## The strain along a shortest lattice vector under uniaxial stress at which WTeSe (single layer) reaches a target band gap

At which strain along a shortest lattice vector under uniaxial stress does the band gap of WTeSe (single layer) come to 1.464 eV? We accept results within 0.005 eV. The calculations use PBEsol in VASP 6.6.1. The runs are limited to 0, +0.75, +1.5 and +2.25 %.

At +0.75 %, the first run gives 1.453 eV. This is too low. One run does not show which way to go. So we make a second run at +1.5 %. It gives 1.411 eV. That step was in the wrong direction. The next run is at 0 %, on the opposite side. The result is 1.466 eV. This is within the tolerance of the target, so the search ends.